**Which of the crystals that contain boron has the wanted volume per atom**

Search over 13 crystals that contain boron. Target volume per atom: 26.17 Å³ within 0.60 Å³. Each candidate is a separate PET-MAD-S 1.6 calculation in UPET. Each candidate's mean atomic mass is known in advance:

| candidate | mean atomic mass (u) |
|---|---|
| AuB3Sb3 (Pm) | 84.95 |
| Zr4Mo2BN (P-3m1) | 72.70 |
| Sc2GaBN4 (Pm) | 28.31 |
| Al3BN4 (P-43m) | 18.47 |
| Ga3BSb4 (P3m1) | 88.38 |
| Na2AlBC2 (P-6m2) | 17.97 |
| GaB3P2N2 (Amm2) | 24.01 |
| NaBBr4 (Cmcm) | 58.90 |
| GaBAsN (R3m) | 42.37 |
| YInB2N4 (Pmmm) | 35.17 |
| AlBP2 (P3m1) | 24.93 |
| BSi2As (I-42d) | 35.48 |
| GaBP2 (Cm) | 35.62 |

Earlier results for crystals that contain boron show a trend. Those with a higher mean atomic mass mostly have a larger volume per atom. This guides the choice of the next candidate. First: Zr4Mo2BN. Result: 16.54 Å³. The result is below the target. Ga3BSb4 has a higher mean atomic mass (88.38 u) and is tried next. It gives 26.04 Å³. This crystal fits. The search is complete after two runs.